Among 11 crystals that contain sulfur, I looked for one with a density of 7.2 g/cm³, within 0.2 g/cm³, calculating one at a time with PBE in CP2K. The mean atomic mass was already known for every candidate, as listed below.

| candidate | mean atomic mass (u) |
|---|---|
| Nb2ZnCdS7 (C2) | 53.46 |
| LiGaS2 (R3m) | 35.20 |
| KLuTeS (R3m) | 93.43 |
| Ba2CaReS6 (I4/m) | 69.33 |
| LaScS3 (P3m1) | 56.01 |
| Ge4SeS7 (R3m) | 49.49 |
| Bi2SO2 (P-3m1) | 96.40 |
| HgS (P6_3mc) | 116.33 |
| Ca4SeS3 (Pm-3m) | 41.93 |
| K2LaLuS4 (C2/m) | 65.04 |
| SnAs2Te2S2 (I-4m2) | 83.98 |

The guide here was a trend from earlier results for crystals that contain sulfur, in which a higher mean atomic mass mostly comes with a higher density.

Nb2ZnCdS7 came first and gave 3.6 g/cm³. Too low, so I picked HgS, whose mean atomic mass of 116.33 u is higher. Its result was 7.1 g/cm³. Since this is within the tolerance, this crystal is the answer, found after two runs.